At which biaxial strain in the (0001) plane does the volume per atom of LiTaO3 (R3c) reach 9.874 Å³, within 0.030 Å³? We answer this with calculations using PBEsol in VASP. We can only run the calculations at the following settings: -4.5, -3, -1.5 and 0 %. Values in between are not available.

Our first run is at 0 %. It gives 10.526 Å³.

The current result is too high. We can use what we know, namely that stretching a crystal usually gives it more volume, to pick -1.5 % as the next setting. It gives 10.311 Å³.

A straight line through the last two runs reaches the target at about -4.5 %. The nearest setting available is -4.5 %, and it gives 9.889 Å³.

With 9.889 Å³ at -4.5 %, we have reached the target of 9.874 Å³, after three runs.